# Finding the pressure at which AlNi (CsCl type) reaches a target Fermi velocity

We sought the pressure at which the Fermi velocity of AlNi (CsCl type) reaches 7.27 ×10⁵ m/s, within 0.01 ×10⁵ m/s, using PBE calculations in SIESTA. Within this study, runs can be made at 0, 2.5, 5 and 7.5 GPa and at no other setting.

At 2.5 GPa, the initial calculation yields 7.22 ×10⁵ m/s. This is too low. Since one run does not show which direction to take, a second run was made at 0 GPa, giving 7.16 ×10⁵ m/s.

Linear estimation from the last two results places the target near 4.6 GPa, so we ran 5 GPa, which yields 7.27 ×10⁵ m/s. No further settings were tried, as this value falls within the tolerance. The search thus required three runs.